Which of 12 crystals of four elements has a mean nearest-neighbour distance of 2.452 Å, within 0.020 Å? We answer this one candidate at a time. Each calculation uses PBEsol in VASP 6.6.1. The mean atomic mass is known for all candidates. The table gives it.

| candidate | structure | mean atomic mass (u) |
|---|---|---|
| HfW2GeO8 | P4/mmm | 62.23 |
| Al2GaInSb4 | R3m | 90.69 |
| ScAlB2N4 | P3m1 | 18.70 |
| Cs3Cd2PbF9 | P-3m1 | 66.78 |
| AlInAg2Se4 | Aem2 | 84.18 |
| SrHf2PbS6 | Amm2 | 84.42 |
| TaNbAsP | Cm | 94.94 |
| W2MoSi5Ge | I4mm | 75.19 |
| GaIn4AsP4 | Cm | 72.78 |
| Zr2HfTiSe8 | I-42m | 86.71 |
| BeSnSeS | P3m1 | 59.69 |
| BePbSeS | R3m | 81.81 |

We limit the rule to crystals of four elements. For these, earlier results show that a higher mean atomic mass mostly means a larger mean nearest-neighbour distance. The next candidate is chosen accordingly. The first candidate is Zr2HfTiSe8. Its mean nearest-neighbour distance comes out as 2.560 Å. The value is too high. We choose BePbSeS, whose mean atomic mass is lower, at 81.81 u. It returns 2.409 Å. The linear estimate from the last two results is a mean atomic mass of about 83.21 u. The closest remaining candidate is AlInAg2Se4, with 84.18 u. Its result is 2.462 Å. This crystal is the one we were looking for. The search ends.